# Li2CuW2O8 (P-1): the strain along [100] under uniaxial stress needed for a target transverse strain

The aim is the strain along [100] under uniaxial stress at which the transverse strain of Li2CuW2O8 (P-1) comes to −0.5 %, within 0.1 %. The runs use PBE in VASP. No setting other than -3, -1.5, +1.5 and +3 % can be run.

At −3 %, the first run yields 0.5 %. The value so far is too high. Since a crystal that is stretched in one direction usually shrinks across it, the next run uses −1.5 %, which gives 0.2 %. The linear estimate from the last two runs is about +2.0 %. The closest setting available is +1.5 %, which gives −0.2 %. A straight line through the last two runs reaches the target at about +3.7 %. The nearest available setting, +3 %, gives −0.5 %. This is within the tolerance, so the search ends.